**Selecting from crystals of two elements by quasiparticle mass enhancement**

The aim is to find, among 13 crystals of two elements, one with a quasiparticle mass enhancement of 1.222 (tolerance 0.020). Candidates are calculated one by one using PBEsol+DMFT in w2dynamics 1.1.5 on the bands of Quantum ESPRESSO 7.5. The calculations use structures previously relaxed with a different method, r2SCAN. DMFT describes the paramagnet at 600 K.

The candidates and their maximum instantaneous d-shell moments, as obtained in earlier calculations, are as follows:

| candidate | structure | max. instantaneous moment of a d shell (μB) |
|---|---|---|
| Mo2P3 | P-6m2 | 1.7 |
| MnAl2 | P4/mmm | 2.3 |
| Ti2O3 | R-3c | 1.3 |
| TiSn | NiAs type | 1.6 |
| RuSe2 | rutile | 1.5 |
| TiAl5 | C2/m | 1.7 |
| TiB | Cmcm | 1.6 |
| NbAg | CsCl type | 1.8 |
| TaRh | P4/mmm | 1.3 |
| Al5Ru | I4/mcm | 1.4 |
| VCo3 | Cu3Au type | 1.8 |
| V5S4 | I4/m | 1.9 |
| MoAs | WC type | 1.7 |

The choice was guided by earlier results for crystals of two elements: where the maximum instantaneous d-shell moment is larger, the quasiparticle mass enhancement is mostly larger as well. Starting with Al5Ru, the calculated quasiparticle mass enhancement is 1.029. With the result too low, the next choice is RuSe2, which has a larger maximum instantaneous d-shell moment (1.5 μB). The calculation gives 1.107. The value is below the target, so TiB is chosen for its larger maximum instantaneous d-shell moment of 1.6 μB. Its result is 1.139. Taking the last two results as points on a straight line places the target at a maximum instantaneous d-shell moment near 1.9 μB. With 1.9 μB, V5S4 is the nearest remaining candidate. It gives 1.315. With the result too high, the next choice is NbAg, which has a smaller maximum instantaneous d-shell moment (1.8 μB). The calculation gives 1.208. The search ends with this crystal, whose result is within the tolerance.